I looked for a crystal among 9 crystals that contain fluorine whose lattice thermal conductivity at 300 K is 10.11 W/(m K) to within 0.60 W/(m K), computing one at a time with PET-MAD-S 1.6+D3(BJ) in UPET 0.3.1.

Candidates and their known mean atomic mass:

<table>
<tr><th>candidate</th><th>mean atomic mass (u)</th></tr>
<tr><td>BaF2 (fluorite)</td><td>58</td></tr>
<tr><td>LiF (rock salt)</td><td>13</td></tr>
<tr><td>NaF (rock salt)</td><td>21</td></tr>
<tr><td>AlF3 (R-3c)</td><td>21</td></tr>
<tr><td>SrF2 (fluorite)</td><td>42</td></tr>
<tr><td>KMgF3 (cubic perovskite)</td><td>24</td></tr>
<tr><td>CsMgF3 (cubic perovskite)</td><td>43</td></tr>
<tr><td>CaF2 (fluorite)</td><td>26</td></tr>
<tr><td>RbMgF3 (cubic perovskite)</td><td>33</td></tr>
</table>

Among crystals that contain fluorine, those with a higher mean atomic mass have mostly had a lower lattice thermal conductivity at 300 K in earlier results. That guides which candidate to try.

The first candidate is RbMgF3, with a lattice thermal conductivity at 300 K of 6.29 W/(m K). Fell short. Next, CaF2, whose mean atomic mass is lower at 26 u, gives 9.54 W/(m K). It matches 10.11 W/(m K), which ends the search after two runs.